**Tuning the band gap of Al2O3 (C2/m) by biaxial strain in the (001) plane**

The question is: what biaxial strain in the (001) plane brings the band gap of Al2O3 (C2/m) to 6.09 eV, to within 0.02 eV? The calculations use HSE06@PBE in GPAW. Before these calculations, the structures had been relaxed with PBEsol, which is a different method. Only the following settings can be used in a run: 0, +1, +2 and +3 %.

Run 1 is at 0 % and gives 6.49 eV. The result of the first run, made at the edge of the range of settings, was above the target. This leaves settings on one side only. Of these, +2 % is run next, with the result 6.23 eV. The linear estimate from the last two runs is about +3.1 %. At +3 %, the nearest available setting, the result is 6.08 eV. The result meets the target of 6.09 eV within the tolerance. The search stops here.